This section identifies a crystal among 10 films that contain antimony whose ionisation energy equals 5.187 eV within 0.020 eV. Each candidate is calculated in turn with HSE06 in VASP. All calculations use structures that we first relax with PBEsol. For each candidate, the band gap is known from earlier calculations, as the following table shows.

```
candidate,crystal structure,film,band gap (eV)
Be5Sn5Sb6As4(110),–,"11 Å, As at the surface",0.475
Ga3Sb2As(100),I-4m2,6.3 Å,0.477
OsSbSe(100),P2_1/c,11.7 Å,0.529
In5Sb2As3(110),–,"11 Å, Sb at the surface",1.025
In3SbAsP(100),Imm2,10.9 Å,1.191
AlSb(110),zinc blende,15.2 Å,1.138
Al3GaSb3P(010),Cm,8.5 Å,1.382
Ga4SbAsN2(11-20),–,"7 Å, Sb at the surface",1.209
Al3GaSb4(11-20),R3m,4.4 Å,1.942
B3BiSbAs(11-20),P3m1,3.7 Å,1.708
```

Earlier results for films that contain antimony show that those with a larger band gap mostly have a higher ionisation energy, and this guides the choice of candidates. We start with Al3GaSb3P(010) and obtain an ionisation energy of 5.359 eV. A smaller band gap should lower the result, so we calculate In5Sb2As3(110), with 1.025 eV, and find 4.844 eV. From a straight line through the two most recent results, the target corresponds to a band gap of about 1.263 eV. The closest remaining crystal is Ga4SbAsN2(11-20) (1.209 eV), with a result of 5.072 eV. The results to date and the search rule narrow the band gap of the wanted crystal to the range from 1.209 eV to 1.382 eV. No candidate that we have not yet tried falls within it, so the search stops after three runs. The closest value comes from Ga4SbAsN2(11-20), at 5.072 eV.